Calculations with r2SCAN+D3(BJ) in VASP 6.6.1 show at which thickness of a film with (001) faces the band gap of CaSO4 (Cmcm) comes to 6.284 eV, within 0.020 eV. All structures were first relaxed with r2SCAN. The calculations here used those structures. Only the settings 3.5, 7, 10.5 and 14 Å are available for runs.

We start at 14 Å. The result is 6.383 eV.

The search started from an extreme setting. That run gave a value that was too high. All remaining settings therefore lie on one side. The next choice was 7 Å, which gave 6.282 eV.

The result lies within the tolerance. No further runs are needed.